Searching among crystals that contain niobium for a crystal with a chosen formation energy

Which of 12 crystals that contain niobium has a formation energy of -0.427 eV/atom, to within 0.100 eV/atom? The formation energy is calculated for one candidate after another with PBEsol in VASP.

For all candidates the mean atomic mass is known in advance, as the table shows.

| candidate | mean atomic mass (u) |
|---|---|
| ZrNbSi4 (P2/c) | 49.4 |
| KNaNb2O6 (Pmm2) | 34.4 |
| NbAu3 (P4/mmm) | 171.0 |
| HfTaNbC3 (I4mm) | 81.4 |
| TiNbAl2W2C2 (P3m1) | 73.3 |
| Ta2NbSi6 (C222) | 69.3 |
| Ti3Nb2Ru5 (P2/m) | 83.5 |
| NbCrTe2O10 (P4) | 40.0 |
| NbMoN2 (I4_1/amd) | 54.2 |
| LaNbO4 (P-4m2) | 49.3 |
| NbWSi2 (R-3m) | 83.2 |
| Nb2CrSi6 (C222) | 45.1 |

Guiding the choice is a rule from earlier results for crystals that contain niobium: a higher mean atomic mass mostly comes with a higher formation energy.

1. A first calculation on NbCrTe2O10 yields -1.529 eV/atom.
2. The value lies below the target. A candidate with a higher mean atomic mass is needed. NbWSi2, at 83.2 u, gives 0.128 eV/atom.
3. Joining the last two results by a straight line gives a mean atomic mass of about 68.7 u. Ta2NbSi6, with 69.3 u, is nearest among those left and yields -0.609 eV/atom.
4. From the last two results, a straight line points to a mean atomic mass of about 72.7 u. Closest to that is TiNbAl2W2C2, with 73.3 u, which gives -0.425 eV/atom.

Being within the tolerance, this crystal concludes the search.